For ZnP2O6 (Cc), which strain along [100] under uniaxial stress gives a volume per atom of 13.36 Å³? Within 0.01 Å³ is close enough. Calculations with PBEsol in VASP will tell. We can only run the calculations at -1, 0, +1 and +2 %.

At 0 %, the starting point, the value is 13.44 Å³. The result so far is too high. Physics gives a guide here: stretching a crystal usually gives it more volume. Following it, we choose −1 % and obtain 13.36 Å³. The result falls within the tolerance. No further runs are needed.